The aim is to find which of 11 crystals of space group Immm has a mean nearest-neighbour distance of 2.6628 Å, within 0.0300 Å. The mean nearest-neighbour distance is calculated for one candidate at a time with PBE+D3(BJ) in SIESTA 5.4.2.

The mean atomic mass is already known for every candidate and is listed below.

```
candidate  mean atomic mass (u)
Mg3Zn2S5                   36.4
LiC                         9.5
Ca2BeF6                    22.6
K3BrCl2                    44.7
Ca2MgF6                    24.3
CaMg3H8                    10.1
Cs2CdClF3                  67.2
Mg6SiGe2                   35.5
Mg3Zn2O5                   28.4
Ca2ZnF6                    28.8
Mg3Zn2Se5                  59.9
```

Earlier results for crystals of space group Immm show that those with a higher mean atomic mass mostly have a larger mean nearest-neighbour distance. This guides the choice of the next candidate. The first calculation, for Mg3Zn2O5, yields a mean nearest-neighbour distance of 2.1102 Å. To bring the value up, Mg3Zn2Se5 is calculated next, with a higher mean atomic mass of 59.9 u. It yields 2.6625 Å. With this result the target of 2.6628 Å is met, and the search stops after two runs.